Out of 10 crystals of space group R3m that contain phosphorus, we look for a crystal whose elastic constant C44 comes to 16 GPa, allowing 2 GPa. Its elastic constant C44 is computed candidate by candidate with MACE-MPA-0 in MACE.

Earlier calculations give the mean nearest-neighbour distance of each candidate, and these values are listed in the table below.

```
candidate    mean nearest-neighbour distance (Å)
AlGa7P6N2                                   2.22
B5P4N                                       1.84
Al2In3As4P                                  2.52
In2SbP                                      2.65
Al2In3As2P3                                 2.50
B5As2P2N                                    1.88
Al7As3P4                                    2.41
Al5As4P                                     2.45
InTlP2                                      2.59
Al8Sb4As3P                                  2.50
```

The choice of candidates is guided by what earlier results show for crystals of space group R3m that contain phosphorus, namely that those with a larger mean nearest-neighbour distance mostly have a lower elastic constant C44. We start with B5P4N, for which the calculation gives 85 GPa. Being above the target, the result points toward a larger mean nearest-neighbour distance, so we calculate InTlP2 (2.59 Å) and find 18 GPa. Because this result meets the target of 16 GPa within the tolerance, this crystal is the one the search was after.